Finding the biaxial strain in the (0001) plane that gives AlInO3 (R3c) the wanted minimum direct gap

Calculations with VASP at the PBE level are employed to determine the biaxial strain in the (0001) plane at which the minimum direct gap of AlInO3 (R3c) equals 2.138 eV within 0.030 eV. Calculations are available only at 0, +1.5, +3 and +4.5 %, so the answer has to be drawn from these settings.

Starting at 0 %, one obtains 2.279 eV.

A value that is too high at the very end of the range leaves only the settings on one side to be tried, and the search accordingly moved to +3 %, where the result was 1.947 eV.

A linear estimate based on the two latest runs gives roughly +1.3 %, and the calculation at the closest available setting, +1.5 %, returns 2.125 eV.

Since this meets the target of 2.138 eV within the tolerance, the search ended here, having required three runs in all.

The runs described above are collected in the following table in the order in which they were carried out.

| strain (%) | minimum direct gap (eV) |
|---|---|
| 0 | 2.279 |
| 3 | 1.947 |
| 1.5 | 2.125 |